At which biaxial strain in the (11-20) plane does the in-plane stress of SiC (P6_3mc) reach -13.7 GPa, within 1.0 GPa? PET-OMat-S calculations in UPET answer this. Runs are possible at -2.4, -1.2, +1.2 and +2.4 %, and at no other setting.

The search begins at +1.2 %, which gives 6.1 GPa. We know that more stretching needs more tensile stress. With the current value too high, this points to -1.2 %, which yields -6.7 GPa. The linear estimate from the last two runs points to about -2.5 %. We run at -2.4 %, the closest available setting, and obtain -13.6 GPa. With this run the target -13.7 GPa is met within the tolerance. The search is complete after three runs.